### Tuning the density of SiC (R3m) through the strain along [0001] under uniaxial stress

This section asks which strain along [0001] under uniaxial stress gives SiC (R3m) a density of 3.22 g/cm³, within 0.01 g/cm³. Each run is a Tersoff calculation in LAMMPS. We can run calculations at 0, +1.5, +3 and +4.5 %, and at no other settings.

Our first run is at 0 % and gives 3.30 g/cm³. So far the value is too high. Since stretching a crystal usually lowers its density, the next run moves to the side that this points to, with +3 %, and gives 3.22 g/cm³. This meets the tolerance, and the search ends here, having taken two runs in total.